Which of 13 crystals that contain titanium reaches a band gap of 0.86 eV within 0.20 eV? I address this with evGW0@r2SCAN calculations in VASP 6.6.1, one candidate after another. The structures used here had been relaxed beforehand with HSE06, a different method. I use the known mean atomic mass of the candidates, given below, to guide the search.

| candidate | structure | mean atomic mass (u) |
|---|---|---|
| Zr2TiSiO8 | Cmm2 | 32.2 |
| Ca2TiPtO6 | I4/m | 41.9 |
| CaTiS3 | I4/mcm | 36.8 |
| SrTiO3 | I4/mcm | 36.7 |
| Zr2TiGeO8 | Cmm2 | 35.9 |
| Ti2NiPtGe2 | P-4m2 | 82.5 |
| TiZn2SnO6 | R3 | 39.3 |
| SrCaTiPtO6 | I-4 | 46.7 |
| Zr2HfTiS4O4 | C2 | 50.1 |
| TiO2 | P6_3/mmc | 26.6 |
| Ba2CaTi4PbO12 | Fmm2 | 45.3 |
| Zr2HfTiS2O6 | C2 | 47.4 |
| Ca2Ti2SO5 | Fmm2 | 28.8 |

Since earlier results for crystals that contain titanium mostly pair a higher mean atomic mass with a smaller band gap, I use the mean atomic mass to pick which candidate to try. I start with Ba2CaTi4PbO12, whose band gap comes out as 4.48 eV. The result exceeds the target. I therefore choose Ti2NiPtGe2, whose mean atomic mass is higher at 82.5 u, and obtain 0.81 eV. This crystal matches the target of 0.86 eV within the tolerance, so it is the one I was looking for. The search took two runs.